## Volume per atom as the selection criterion among crystals of three elements

Among 13 crystals of three elements, one with a volume per atom of 32.20 Å³, within 0.80 Å³, was sought. Candidates were calculated one after another with rev-vdW-DF2 in VASP 6.6.1.

Each candidate's mean atomic mass was available in advance and is tabulated here.

| candidate | structure | mean atomic mass (u) |
|---|---|---|
| Pb2TeSe | Pmc2_1 | 155.2 |
| ZnGe2O3 | P4mm | 43.1 |
| B3PN2 | Cm | 15.2 |
| Cr2I3Cl3 | Amm2 | 73.9 |
| TaFeS4 | P-6m2 | 60.8 |
| K4NCl | P-6m2 | 34.3 |
| NiICl | R3m | 73.7 |
| In2BiBr | P-6m2 | 129.6 |
| CrAsCl | P3m1 | 54.1 |
| Mo3TeO12 | Pm | 38.0 |
| In6Se5S | Cm | 93.0 |
| Pb2SeS | P4mm | 131.4 |
| Ni2PCl | P4mm | 46.0 |

The choice of candidates followed a trend seen in earlier results for crystals of three elements: where the mean atomic mass was higher, the volume per atom was mostly larger as well.

Candidate 1, Cr2I3Cl3, gave a volume per atom of 29.74 Å³. Since the value fell short of the target, In6Se5S was chosen for its higher mean atomic mass of 93.0 u. Its result was 29.35 Å³. The result for In6Se5S moved away from the target, against the rule of thumb, so the mean atomic mass was not all that counted. The search continued. Since the value fell short of the target, Pb2SeS was chosen for its higher mean atomic mass of 131.4 u. Its result was 27.97 Å³. For Pb2SeS, the value went the wrong way despite the rule of thumb. The mean atomic mass alone did not decide the outcome, and the search went on. Since the value fell short of the target, Pb2TeSe was chosen for its higher mean atomic mass of 155.2 u. Its result was 32.33 Å³. The match was found here, after four runs.